### Dependence of the elastic constant C44 of PdO (P4_2/mmc) on pressure

Target: elastic constant C44 of PdO (P4_2/mmc) equal to 16.52 GPa (tolerance 0.50 GPa). Varied: pressure. Method: PBEsol, VASP. Runs exist for 0, 5, 10 and 15 GPa only. Other settings are not covered.

The first run, at 0 GPa, gives 27.41 GPa. 10 GPa is run second. The first run used an extreme setting and gave too high a value, which leaves only settings on one side. The value for 10 GPa is 20.17 GPa. From the last two points, a straight line predicts the target at about 15.0 GPa. Running at 15 GPa, the nearest available value, gives 16.44 GPa. This is within the tolerance, and the search ends.

For reference, the complete list of runs follows, ordered by time of execution.

\begin{tabular}{lr}
\hline
pressure (GPa) & C44 (GPa) \\
\hline
0 & 27.41 \\
10 & 20.17 \\
15 & 16.44 \\
\hline
\end{tabular}